Finding the strain along [0001] under uniaxial stress that gives SiGe7 (P3m1) a target maximum zone-centre phonon frequency without LO shift

For SiGe7 (P3m1) we ask which strain along [0001] under uniaxial stress gives a maximum zone-centre phonon frequency without LO shift of 443.26 cm⁻¹ within 1.00 cm⁻¹. The answer comes from a series of Tersoff calculations carried out in LAMMPS. Keep in mind that runs are possible only at -4.5, -3, -1.5 and 0 %.

We begin with 0 %, which gives 424.28 cm⁻¹.

With the first run at one end of the range giving too low a value, the search can only continue toward the other end. The next step is -3 %, which yields 443.43 cm⁻¹. Since this lies within the tolerance, we stop here.